# Band gap of crystals of space group R3 that contain oxygen: search for a target value

To find which of 15 crystals of space group R3 that contain oxygen has a band gap of 2.22 eV within 0.09 eV, candidates are calculated singly with PBEsol in VASP 6.6.1.

Earlier calculations provide the formation energy of all candidates. They are listed here.

```
candidate      formation energy (eV/atom)
AlIn3O6                           -1.9936
FeRuSb2O6                         -1.1231
Ti2MnFeO6                         -2.3714
Li7TiO6                           -2.1033
Cu2SiSnO6                         -1.4548
Nb2VMoO6                          -2.2318
Cd2SiSnO6                         -1.7905
MnBiO3                            -1.4902
Li4TaNb2BiO12                     -2.3511
La4Y2O9                           -3.5450
Mn2BiSbO6                         -1.4936
Na2ZrMoO6                         -2.4758
Sc2SnPbO6                         -2.5183
TiZn2PbO6                         -1.7764
V3MoO6                            -2.2336
```

Earlier data on crystals of space group R3 that contain oxygen show that the band gap is mostly smaller where the formation energy is higher. This holds for crystals of space group R3 that contain oxygen and directs the search.

A first calculation for Cu2SiSnO6 yields 0.00 eV. The result falls short of the target. Sc2SnPbO6, whose formation energy is lower at -2.5183 eV/atom, follows and gives 2.26 eV. The crystal matches the target of 2.22 eV. The search ends after two runs.